Goal: an effective hole mass of 2.282 mₑ, within 0.040 mₑ, among 10 crystals that contain lithium. The effective hole mass comes from TPSS calculations in VASP, one candidate at a time. These calculations start from structures relaxed earlier with PBEsol. For each candidate, the table below lists the band gap from earlier calculations.

```json
[
  {"candidate": "LiSbSe2 (P3m1)", "band gap (eV)": 0.5},
  {"candidate": "LiNb2HO6 (R3)", "band gap (eV)": 3.0},
  {"candidate": "KLiTa2O6 (R32)", "band gap (eV)": 2.6},
  {"candidate": "Li2TaSbO6 (R3)", "band gap (eV)": 3.3},
  {"candidate": "Li2NbBiO6 (R-3)", "band gap (eV)": 1.6},
  {"candidate": "Li3BiO4 (Pmn2_1)", "band gap (eV)": 1.5},
  {"candidate": "NaLiS2 (P-6m2)", "band gap (eV)": 1.4},
  {"candidate": "Li2TaNbO6 (R-3)", "band gap (eV)": 3.0},
  {"candidate": "Li3SbO4 (Pmn2_1)", "band gap (eV)": 2.9},
  {"candidate": "Li2TaPO6 (R3)", "band gap (eV)": 3.8}
]
```

Earlier results for crystals that contain lithium show that those with a larger band gap mostly have a larger effective hole mass. This guides the choice of the next candidate.

1. First candidate: KLiTa2O6, with an effective hole mass of 1.952 mₑ.
2. The value falls short, so I move to LiNb2HO6, where the band gap is larger (3.0 eV). It gives 1.716 mₑ.
3. Against the tendency, LiNb2HO6 moved the value away from the target. Band gap is clearly not all that counts. I continue. Since the value is too low, a larger band gap is needed. Li2TaPO6 has 3.8 eV and gives 2.259 mₑ.

With this, the crystal that meets the target of 2.282 mₑ is found, and the search ends.